Finding the biaxial strain in the (11-20) plane that gives Li2Mn3CdO8 (R-3m) a set mean nearest-neighbour distance

At which biaxial strain in the (11-20) plane does Li2Mn3CdO8 (R-3m) reach a mean nearest-neighbour distance of 1.9291 Å, within 0.0010 Å? MACE-MPA-0 calculations in MACE answer this. The available settings are -3, -1.5, 0, +1.5 and +3 %, and no others.

At -1.5 %: 1.9322 Å. Value too high. Since stretching a crystal usually moves its atoms apart, next: -3 %, giving 1.9274 Å. The search ends without a match. The results for -3 % and -1.5 % enclose 1.9291 Å, yet both miss the tolerance, -3 % being closer with 1.9274 Å. A straight line gives about -2.5 %.